I want to find the biaxial strain in the (010) plane at which TiTaRe2 (Pmmm) has a volume per atom of 15.50 Å³, within 0.03 Å³. For this, I run PBEsol calculations in VASP 6.6.1. The protocol allows runs at -1, 0, +1 and +2 % and at no other settings.

I start at 0 %. The result is 15.31 Å³.
The result so far is too low. Since stretching a crystal usually gives it more volume, I move to +2 %, which gives 15.65 Å³.
I estimate the target at about +1.1 % with a straight line through the previous two runs. Running at +1 %, the nearest setting, I obtain 15.48 Å³.
The result lies within the tolerance. I end the search after three runs.